### Target uniaxial stress of W3MoO12 (Cm) reached through the strain along [100] under uniaxial stress

The aim is a uniaxial stress of 2.204 GPa for W3MoO12 (Cm), within 0.400 GPa. The strain along [100] under uniaxial stress required is searched for with PET-OMat-S in UPET. No settings other than -2.4, -1.2, +1.2 and +2.4 % were considered in the runs.

The first calculation, at -2.4 %, results in -4.416 GPa.

It is known that more stretching needs more tensile stress. As the current value is too low, -1.2 % is run next and gives -2.179 GPa.

Linear estimation from the last two results gives about +1.2 %. At +1.2 %, the nearest setting available, 2.355 GPa is obtained.

This result lies within the tolerance, so no further runs are made.